MgMnSe2 (P-4m2): finding the pressure that gives the wanted lattice parameter a

For MgMnSe2 (P-4m2), at which pressure does the lattice parameter a come to 4.161 Å within 0.002 Å? This is settled by PBE calculations in the unnamed plane-wave code. The set-up allows 0, 0.5, 1 and 1.5 GPa only, so any answer has to come from one of these.

Starting at 0 GPa, the result is 4.176 Å.

Because pressure usually shortens the lattice parameters, and the current value is too high, 1 GPa is the setting to try next. It gives 4.147 Å.

On a straight line through the last two results, the target would lie at about 0.52 GPa. The nearest setting to hand is 0.5 GPa. It gives 4.162 Å.

That is near enough to 4.161 Å. Search finished after three runs.

The runs above are tabulated here in the sequence they were done.

\begin{tabular}{lr}
\hline
pressure (GPa) & a (Å) \\
\hline
0 & 4.176 \\
1 & 4.147 \\
0.5 & 4.162 \\
\hline
\end{tabular}